### Finding the right share of In replaced by Ga for a target volume per atom of AlIn4As3P2 (Cm)

For AlIn4As3P2 (Cm), which share of In replaced by Ga brings the volume per atom to 24.2 Å³, give or take 0.2 Å³? We find out by running r2SCAN in VASP. Only the settings 0, 25, 50, 75 and 100 % can actually be computed here.

The first run, at 75 %, gives 22.8 Å³.

That is too low, and one run cannot tell us which way to go, so we try 100 % next. It gives 21.7 Å³.

The last two runs, joined by a straight line, point to roughly 43 %. We take 50 %, the nearest option, which gives 23.8 Å³.

Closer, but short of the target, so the next run is at 25 %, a bit further. Result: 24.9 Å³.

There is no setting that meets the target. It lies between the results for 25 % and 50 %, and neither is close enough. We keep 50 % as the closest, with 23.8 Å³, and note that a linear interpolation gives about 41 % for 24.2 Å³.